The aim is to find, among 14 films with (010) faces, a crystal whose density of states near the Fermi level is 1.442 states/eV per atom to within 0.040 states/eV per atom. The density of states near the Fermi level was computed with PBE in GPAW, one candidate at a time.

Below, the candidates are listed together with their mean nearest-neighbour distance from earlier calculations.

| candidate | crystal structure | film | mean nearest-neighbour distance (Å) |
|---|---|---|---|
| Ba2AlAs(010) | Amm2 | 5.1 Å | 2.951 |
| PdPtSi2(010) | P2_1/m | 7.2 Å | 2.404 |
| NbWSi2Ge2(010) | Amm2 | 4.7 Å | 2.587 |
| VWSi2Ge2(010) | Cmmm | 12.0 Å | 2.578 |
| TiIrSi2(010) | Pmc2_1 | 4.7 Å | 2.444 |
| ZrHfSi2(010) | P2_1/m | 5.7 Å | 2.549 |
| TiNb3V2(010) | – | 14 Å, Ti at the surface | 2.670 |
| TiAlAs(010) | Fdd2 | 11.1 Å | 2.627 |
| NbW(010) | Cmme | 9.2 Å | 2.742 |
| PdPtSiGe(010) | Pmc2_1 | 18.5 Å | 2.446 |
| Si2GeC(010) | Cm | 5.2 Å | 2.007 |
| WMo3Si8(010) | Immm | 11.8 Å | 2.563 |
| TiGe2(010) | Fddd | 10.8 Å | 2.625 |
| Hf3WO8(010) | Cmmm | 3.5 Å | 2.003 |

Among films with (010) faces, a larger mean nearest-neighbour distance mostly goes with a higher density of states near the Fermi level, according to earlier results. This guides which candidate to try next.

The first candidate is ZrHfSi2(010), whose density of states near the Fermi level comes out as 0.404 states/eV per atom. This is below the target, so we turned to Ba2AlAs(010), whose mean nearest-neighbour distance of 2.951 Å is larger. Its result is 1.457 states/eV per atom. With this result, the crystal is identified after two runs.